Using PET-OMAD-S in UPET 0.3.1, we go through 17 crystals that contain aluminium one by one, looking for an entropy at 298 K of 7.56 J/(K·mol of atoms) within 0.70 J/(K·mol of atoms).

For every candidate, the mean atomic mass is known in advance. Here they are:

| candidate | mean atomic mass (u) |
|---|---|
| ScAl3N4 (Cm) | 22.74 |
| Ti2AlRu (P4/mmm) | 55.95 |
| TiAl (P4/mmm) | 37.42 |
| ScAl2In (P4/mmm) | 53.44 |
| ScAl3 (Cu3Au type) | 31.48 |
| BaSr2Al3Si3H3 (R3) | 40.07 |
| Al2GaSbAs2 (I-4m2) | 65.88 |
| Al2SbP (R3m) | 51.67 |
| TiAlIrRu (F-43m) | 92.03 |
| Al4SbAs3 (P-43m) | 56.81 |
| YAlN2 (P3m1) | 35.98 |
| Al3Sb2P (I-4m2) | 59.24 |
| BeAl2Rh3 (P-3m1) | 61.95 |
| Al3BAs4 (P-43m) | 48.93 |
| GaAl3As4 (I-42m) | 56.29 |
| ScAl2 (cubic Laves) | 32.97 |
| AlBN2 (Cm) | 16.45 |

For crystals that contain aluminium, earlier calculations suggest that the mean atomic mass and the entropy at 298 K tend to rise together: a higher mean atomic mass mostly means a higher entropy at 298 K. That guides which candidate to try.

We start with ScAl3, which gives an entropy at 298 K of 23.95 J/(K·mol of atoms). The value lies above the target, and AlBN2, whose mean atomic mass of 16.45 u is lower, is tried next. The result is 7.80 J/(K·mol of atoms). This is the crystal we were looking for, so the search stops here.